## Identifying a crystal with a given maximum zone-centre phonon frequency without LO shift among crystals that contain aluminium

The task is to find, among 14 crystals that contain aluminium, a crystal whose maximum zone-centre phonon frequency without LO shift is 758.59 cm⁻¹, within 20.00 cm⁻¹. Each candidate is calculated in turn with MACE-MPA-0 as implemented in MACE 0.3.16. The mean nearest-neighbour distance of each candidate is known from earlier calculations and is listed in the following table.

\begin{tabular}{lrr}
\hline
candidate & structure & mean nearest-neighbour distance (Å) \\
\hline
Al3Ga2As3P2 & R3m & 2.426 \\
Al8AsP7 & R3 & 2.345 \\
YAlO3 & I4/mcm & 1.982 \\
Al7Sb3P4 & R3m & 2.453 \\
AlInS3 & R-3c & 2.434 \\
NbCrAlC & P6\_3mc & 2.202 \\
AlGaBN3 & C222\_1 & 1.714 \\
Al4CuIr & I422 & 2.575 \\
LaAl2C & P6\_222 & 2.344 \\
Sc4AlIn3N8 & Pm & 2.227 \\
AlIn2As2N & P3m1 & 2.342 \\
Al3In & Cu3Au type & 2.987 \\
AlGa3Sb3As & Amm2 & 2.589 \\
AlIn2Sb2P & I-4m2 & 2.646 \\
\hline
\end{tabular}

Among crystals that contain aluminium, a larger mean nearest-neighbour distance has mostly gone together with a lower maximum zone-centre phonon frequency without LO shift in earlier results, and the choice of candidates is guided by this.

1. Starting with Al4CuIr, we obtain a maximum zone-centre phonon frequency without LO shift of 344.96 cm⁻¹.
2. The value falls short of the target, so we turn to a smaller mean nearest-neighbour distance and calculate YAlO3 (1.982 Å), which yields 771.49 cm⁻¹.

With this result, the crystal sought has been found, after two runs in total.